### Picking one of the crystals that contain zinc by its elastic constant C11

The task is to find, among 11 crystals that contain zinc, a crystal with an elastic constant C11 of 123 GPa give or take 2 GPa. We work through the candidates one by one, using Stillinger-Weber in LAMMPS.

Earlier calculations give us a starting point: the volume per atom of each candidate, shown in the table below.

```
candidate    structure  volume per atom (Å³)
Zn4Hg4SeS7        P3m1                  22.8
ZnHg3Te2S2        P3m1                  27.8
Zn2CdHg3Te6       P3m1                  31.8
Zn2Cd3Te3S2        R3m                  27.5
Zn6Te3SeS2       P-4m2                  24.7
Zn5Te3Se2          R3m                  26.1
Zn5CdS6           P3m1                  20.6
CdZnS2            P3m1                  22.2
ZnCd3Te3Se         R3m                  30.9
Zn7Se2S5         I-4m2                  20.7
ZnHgTeS          P-4m2                  26.4
```

For crystals that contain zinc, earlier results point to an opposite trend: a larger volume per atom mostly means a lower elastic constant C11. That trend guides our choice. We begin with CdZnS2, which gives 138 GPa. The value lies above the target, so we turn to Zn6Te3SeS2, whose volume per atom of 24.7 Å³ is larger. It comes out at 148 GPa. With Zn6Te3SeS2 we ended up further from the target, contrary to the rule of thumb. Clearly volume per atom does not decide everything, and we continue. We are too high, which points to a crystal with a larger volume per atom. With 27.8 Å³, ZnHg3Te2S2 fits, and it gives 77 GPa. A linear estimate from the last two results suggests a volume per atom of roughly 25.8 Å³. Zn5Te3Se2, with 26.1 Å³, is the nearest candidate left, and its result is 123 GPa. The search ends with Zn5Te3Se2, whose result of 123 GPa meets the target of 123 GPa after four runs.